### Search over biaxial strain in the (001) plane for a target strain normal to the plane of Cu4AgAs3S4 (Pm)

Calculations with PBE in GPAW were used to find at which biaxial strain in the (001) plane the strain normal to the plane of Cu4AgAs3S4 (Pm) came to 1.353 %, within 0.200 %. Runs were possible only at -1.5, -0.75, +0.75 and +1.5 %.

At -0.75 %, the first result was 0.744 %. At this point the result was too low. It is known that a crystal that is stretched in a plane usually gets thinner across it, so the search moved to -1.5 %. This gave 1.480 %. The result matched the target of 1.353 % within the tolerance, and no further runs were made.